This search seeks the share of Sc replaced by Al for which Y2Sc3InN6 (C2/m) has a mean nearest-neighbour distance of 2.170 Å, with a tolerance of 0.007 Å. Each run is an r2SCAN calculation performed in VASP. Within this study, a crystal can be evaluated at 0, 33.3, 66.7 and 100 % only.

At 100 %, the initial calculation yields 2.151 Å.

The initial calculation was made at an extreme setting and produced a value below the target. This leaves only settings on one side, and the search proceeds to 66.7 %, for which the result is 2.175 Å. The target of 2.170 Å is thereby met within the tolerance, and the search stops here.